**Which pressure gives TiH2 (I4/mmm) the wanted Young's modulus**

The goal is the pressure at which TiH2 (I4/mmm) has a Young's modulus of 70 GPa, to within 2 GPa. Runs use PET-OMAD-S in UPET. Runs are only possible at the settings 0, 3, 6, 9 and 12 GPa.

Starting at 12 GPa, the result is 96 GPa. 9 GPa is tried next and gives 84 GPa. It was the only direction left, because the first run used an extreme setting and its value was too high. A linear estimate from the last two points puts the target near 5.5 GPa. We run at 6 GPa, the closest setting, and get 70 GPa. This matches the target of 70 GPa within tolerance. The search stops after three runs.

The table below lists all runs described above, in the order in which they were made.

```
pressure (GPa)  Young's modulus (GPa)
12                                 96
9                                  84
6                                  70
```